### Crystals of space group R3m: screening by band gap

Calculations with rSCAN in VASP are made, one candidate after another, to find which of 11 crystals of space group R3m reaches a band gap of 0.8 eV within 0.1 eV. For each of the candidates, the formation energy is already known from previous calculations and is shown below.

| candidate | formation energy (eV/atom) |
|---|---|
| Ge5Sn4Pb | 0.111 |
| In2AsP | -0.370 |
| Ti2InN | -1.218 |
| YAlO3 | -3.236 |
| Ti4PdPt3SiSn3 | -0.862 |
| MgZnO2 | -2.297 |
| TiSiC2 | -0.221 |
| Al3B2As3P2 | -0.269 |
| BaTiO3 | -3.422 |
| HfSiC2 | -0.164 |
| AlInSbN | -0.108 |

For crystals of space group R3m, previous results indicate that the band gap is mostly smaller where the formation energy is higher. The choice of the next candidate is based on this trend.

For YAlO3, the first candidate, the calculation yields 3.0 eV. The value lies above the target. The search therefore turns to Ti4PdPt3SiSn3, whose formation energy of -0.862 eV/atom is higher, and obtains 0.9 eV. Its value lies within the tolerance, and this crystal is accordingly the one that was sought. The search required two runs.